# Finding the thickness of a film with (11-20) faces that gives NbAlN2 (R-3m) a chosen work function

At which thickness of a film with (11-20) faces does the work function of NbAlN2 (R-3m) reach 3.93 eV, within 0.02 eV? LDA calculations in VASP 6.6.1 answer this. Runs are possible at 4.3, 5.7, 7.2 and 8.6 Å, and at no other setting.

We begin with 4.3 Å. The result is 4.15 eV. We start at the end of the available settings, and the value comes out too high. The remaining settings all lie on one side, so we take 5.7 Å next and find 4.14 eV. The value approaches the target without reaching it, so we run at 8.6 Å. The result is 3.85 eV. Between 5.7 Å and 8.6 Å the value crosses the target, so we pick 7.2 Å. The result is 3.94 eV. The result meets the target 3.93 eV within the tolerance, and we stop here after four runs.